# Matching a required elastic constant C11 within crystals that contain germanium

Among 11 crystals that contain germanium, the aim is an elastic constant C11 of 203.79 GPa (tolerance 10.00 GPa). Candidates are calculated one by one using SevenNet-l3i5 in SevenNet. Previous calculations provide the following values of formation energy for the candidates:

```
candidate,structure,formation energy (eV/atom)
LuNbGe2O8,I-4m2,-2.3013
CdAg2Ge,Heusler,0.0907
SiGe3Sn2,P3m1,0.0713
Ba2HfGeO6,P4/mmm,-2.7343
Si5Ge7,P3m1,0.0271
Mg2GeSnS6,R3,-0.6710
TaSi7Ge4C4,P3m1,0.1941
AlCo4Ge,P-6m2,-0.2346
Hf3Ge3N8,R-3m,-0.7481
Ta3Co3SiGe2,P-62m,-0.4599
MnCoNiGe,F-43m,-0.2411
```

Among crystals that contain germanium, previous calculations indicate that those with a higher formation energy tend to have a lower elastic constant C11. The search uses this trend.

For CdAg2Ge, the first candidate, the elastic constant C11 comes out as 74.34 GPa. To raise the result, the search moves to a lower formation energy with Hf3Ge3N8 (-0.7481 eV/atom), which gives 332.28 GPa. A straight line through the last two results puts the target at a formation energy of about -0.3303 eV/atom. Of the remaining candidates, MnCoNiGe comes nearest (-0.2411 eV/atom) and gives 169.42 GPa. From a straight line through the latest two points, the target corresponds to a formation energy of about -0.3481 eV/atom. We calculate Ta3Co3SiGe2 (-0.4599 eV/atom), the closest match, and obtain 268.31 GPa. No remaining candidate has a formation energy in the expected range of -0.4599 eV/atom to -0.2411 eV/atom, a range that follows from the results and the search rule together. The search therefore stops after four runs. The closest result is 169.42 GPa, for MnCoNiGe.